**Screening crystals that contain hafnium for a target maximum zone-centre phonon frequency without LO shift**

The goal is a crystal with a maximum zone-centre phonon frequency without LO shift of 667 cm⁻¹, within 30 cm⁻¹, from a pool of 12 crystals that contain hafnium. Calculations with LDA, run in Quantum ESPRESSO 7.5, check the candidates one by one.

Earlier calculations give the mean nearest-neighbour distance of each candidate, as listed below.

```
candidate              mean nearest-neighbour distance (Å)
HfGeO4 (Cmmm)                                         1.92
HfPtGe (half-Heusler)                                 2.63
HfPtSn (half-Heusler)                                 2.71
HfC (rock salt)                                       2.29
Li2HfO3 (C2/m)                                        1.94
HfTaC2 (P4/mmm)                                       2.24
BaSrHfTiO6 (Pmm2)                                     2.09
HfPdSn (half-Heusler)                                 2.70
HfSe2 (CdI2 type)                                     2.64
HfGaPd2 (Heusler)                                     2.72
HfMoCN (P3m1)                                         2.18
HfTiO4 (I-4m2)                                        1.96
```

Earlier results for crystals that contain hafnium show that those with a larger mean nearest-neighbour distance mostly have a lower maximum zone-centre phonon frequency without LO shift. This guides the choice of the next candidate.

Calculated first, HfGeO4 yields a maximum zone-centre phonon frequency without LO shift of 818 cm⁻¹. That is too high, so the next candidate should have a larger mean nearest-neighbour distance: BaSrHfTiO6, at 2.09 Å. It gives 813 cm⁻¹. The result is too high. Aiming lower, we pick a candidate with a larger mean nearest-neighbour distance, namely HfTaC2 with 2.24 Å, and obtain 657 cm⁻¹. That matches the target of 667 cm⁻¹ within the tolerance, so the search ends with this crystal.